To find which of 12 films with (110) faces reaches an electron affinity of 4.804 eV within 0.100 eV, the electron affinity is calculated for one candidate after another with PBE in GPAW. Previously calculated band gap for each candidate:

| candidate | crystal structure | film | band gap (eV) |
|---|---|---|---|
| LiPS3(110) | C2/m | 22.5 Å | 1.9 |
| Na4H3F(110) | P4/mmm | 7.2 Å | 3.5 |
| ScPO4(110) | I4_1/amd | 9.4 Å | 4.1 |
| NbNO(110) | I4_1md | 8.4 Å | 1.7 |
| Si5Te2S8(110) | – | 10 Å, Te at the surface | 1.6 |
| MgTe(110) | zinc blende | 6.9 Å | 2.3 |
| K6BrCl5(110) | P2/m | 3.9 Å | 3.7 |
| In2Se3(110) | Imm2 | 11.6 Å | 1.2 |
| TlAs(110) | zinc blende | 9.0 Å | 0.3 |
| TaAlO4(110) | I4_1md | 6.9 Å | 3.2 |
| SrCa2F6(110) | Immm | 9.8 Å | 6.4 |
| BN(110) | zinc blende | 16.7 Å | 2.5 |

Among films with (110) faces, a larger band gap mostly goes with a smaller electron affinity, according to earlier results. The search uses this.

1. For Si5Te2S8(110), the first candidate, the electron affinity comes out as 4.140 eV.
2. Since the value is below the target, a candidate with a smaller band gap follows: In2Se3(110), at 1.2 eV. Result: 4.752 eV.

This is the crystal sought, and the search ends.